Calculations with HSE06@PBE in GPAW 26.7.0 are used, one candidate at a time, to find which of 9 crystals that contain hydrogen reaches a band gap of 4.6 eV, allowing 0.1 eV. Structural relaxation was done separately, with r2SCAN, prior to the calculations reported here.

Already known for all of them, the mean atomic mass is shown in the following table.

```
candidate  structure  mean atomic mass (u)
Li2PdH4       I4/mmm                  17.8
SrAlSiH         P3m1                  35.9
NaH        rock salt                  12.0
CaMgHN         I-4m2                  19.8
LiHC2O2          P-1                  10.7
SrGaSiH         P3m1                  46.6
Na2H3CO4F     P2_1/m                  13.1
CdHClO        P6_3mc                  41.2
CsCdHCO3       P-6m2                  43.8
```

Earlier results for crystals that contain hydrogen point to a tendency for the band gap to be smaller when the mean atomic mass is higher, and the search makes use of this. The calculation for Li2PdH4, the first candidate, yields a band gap of 2.3 eV. Since the result lies below the target, the next candidate should have a lower mean atomic mass. The crystal LiHC2O2, with 10.7 u, gives 4.6 eV. With this the result falls inside the tolerance, which identifies the crystal that was looked for.